Searching crystals of two elements for a wanted maximum zone-centre phonon frequency without LO shift

The task is to find which of 9 crystals of two elements has a maximum zone-centre phonon frequency without LO shift of 284.6 cm⁻¹, within 5.0 cm⁻¹. For this, the maximum zone-centre phonon frequency without LO shift of one candidate after another is calculated with WC, using SIESTA 5.4.2. Each candidate has a known mean atomic mass, and these values are listed in the following table.

| candidate | structure | mean atomic mass (u) |
|---|---|---|
| HfAu2 | I4/mmm | 191 |
| InTe | Pnnm | 121 |
| TiCu3 | Fm-3m | 60 |
| SrSi2 | CdI2 type | 48 |
| CoCu | CsCl type | 61 |
| ZrRu | CsCl type | 96 |
| PtRu | P4/mmm | 148 |
| Zn3Au | P-6m2 | 98 |
| Al3Sn | C2/m | 50 |

Among crystals of two elements, a higher mean atomic mass has mostly been found together with a lower maximum zone-centre phonon frequency without LO shift in earlier results. The search is guided by this rule.

1. A value of 414.0 cm⁻¹ is obtained for SrSi2, the first candidate.
2. The result lies above the target. For this reason InTe is taken next, as its mean atomic mass is higher (121 u). A value of 171.4 cm⁻¹ is obtained.
3. By a linear estimate through the last two points, a mean atomic mass of about 87 u would be needed. Of the candidates not yet calculated, ZrRu comes nearest, at 96 u, and its result is 188.9 cm⁻¹.
4. This result is too low, so a crystal with a lower mean atomic mass is chosen next: TiCu3, whose mean atomic mass is 60 u. It gives 279.8 cm⁻¹.

This result lies within the tolerance, and the search among the crystals is stopped here after four runs.